The aim here is to find the thickness of a film with (100) faces at which SiO2 (rutile) attains a mean nearest-neighbour distance of 1.727 Å, to within 0.002 Å. The mean nearest-neighbour distance is computed with r2SCAN in VASP 6.6.1. It should be kept in mind that the calculations were restricted to 4.2, 6.3, 8.4 and 10.5 Å.

Starting at 4.2 Å, the result is 1.688 Å. A value that is too low at the very end of the range leaves only one direction open. The search accordingly moves to 6.3 Å, where the result is 1.721 Å. That moved toward the target without reaching it. Continuing in the same direction to 8.4 Å gives 1.728 Å. This meets the target of 1.727 Å within the tolerance, which concludes the search after three runs.